The task is to find the share of Zr replaced by Sn at which the mean nearest-neighbour distance of Zr2Si2SO7 (Cm) reaches 1.761 Å, within 0.001 Å. PBE calculations in VASP provide the answer. The available runs cover 0, 25, 50, 75 and 100 % and no settings in between.

The first run, at 25 %, gives 1.758 Å. That lies below the target. One run cannot show which way to move, so the next run goes to 75 % and gives 1.749 Å.

The linear estimate from the last two runs puts the target near 8 %. We run the closest setting, 0 %, and get 1.761 Å. This is close enough to 1.761 Å to meet the tolerance, so no further runs follow.